DFTB+ calculations with non-SCC DFTB guide the search. The target is a density of 2.511 g/cm³ for SiO2 (P6_222), within 0.005 g/cm³. We vary the biaxial strain in the (10-10) plane. Our data set gives results at -1.2, 0, +1.2 and +2.4 % only.

At 0 % the calculation gives 2.555 g/cm³.
Our current result is too high. Because stretching a crystal usually lowers its density, we choose +1.2 % next. That run gives 2.528 g/cm³.
A straight line through the last two runs reaches the target at about +2.0 %. The nearest available setting is +2.4 %. It gives 2.502 g/cm³.
The target of 2.511 g/cm³ sits between the results of +1.2 % and +2.4 %, two adjacent settings. Neither is close enough. So the search stops here. The nearer one is +2.4 %, which gives 2.502 g/cm³. A straight line between them meets the target at about +2.0 %.